Finding the pressure at which AlP (wurtzite) reaches the wanted mean nearest-neighbour distance

The question here is at which pressure the mean nearest-neighbour distance of AlP (wurtzite) reaches 2.3757 Å, within 0.0006 Å. I answered it with MACE-MPA-0 calculations in MACE. I should say that runs are possible at 0, 0.5, 1 and 1.5 GPa and at nothing in between.

The first run, at 0 GPa, gave 2.3803 Å.
The value so far is too high. Since pressure usually brings the atoms closer together, the next setting belongs on the side that corrects this, so I tried 1 GPa, which gives 2.3720 Å.
A straight line through the last two runs reaches the target at about 0.55 GPa. The nearest setting available is 0.5 GPa, which gave 2.3761 Å.
This result is close enough to 2.3757 Å, so no further runs are needed. The search took three runs in total.